### Setting the strain along [0001] under uniaxial stress to get the target density for Ta4WN5 (P-6m2)

To see where the density of Ta4WN5 (P-6m2) comes to 15.49 g/cm³ within 0.02 g/cm³, I varied the strain along [0001] under uniaxial stress and calculated each case with PBEsol in VASP. The settings available to me are -2, -1, 0, +1 and +2 %, and nothing in between.

At 0 %, the first result was 15.40 g/cm³. The value so far was too low. Since stretching a crystal usually lowers its density, I knew which side to go to, and the next run at -1 % gave 15.49 g/cm³. Close enough to the target, so I stopped here.